Among 10 crystals of space group I-42d, one with a band gap of 2.12 eV within 0.10 eV is searched for. Each candidate is calculated in turn with r2SCAN+D3(BJ) using the unnamed code.

The mean atomic mass, already known for each candidate, is listed below.

```
candidate   mean atomic mass (u)
ZnGeP2                        50
ZnCN2                         26
AuBS2                         68
GaAlP2                        40
CdSnP2                        73
InAgS2                        72
GaAgSe2                       84
Hf2AlPt2Sb                   149
CuBSe2                        58
SiO2                          20
```

Among crystals of space group I-42d, a higher mean atomic mass has mostly been found together with a smaller band gap in earlier calculations, and the search is guided accordingly.

InAgS2 is calculated first, giving 0.84 eV. This is too low, so a crystal with a lower mean atomic mass is taken next: ZnGeP2, with 50 u. It gives 1.41 eV. The result is too low. GaAlP2, whose mean atomic mass is lower at 40 u, follows and gives 1.89 eV. A linear estimate from the last two results places the target near a mean atomic mass of 35 u. The closest remaining candidate, ZnCN2 at 26 u, yields 3.89 eV. No crystal meeting the target of 2.12 eV was found. The results and the search rule place the required mean atomic mass in the interval from 26 u to 40 u, and this interval is not reached by any candidate not yet computed. The result closest to it was that of GaAlP2, with 1.89 eV.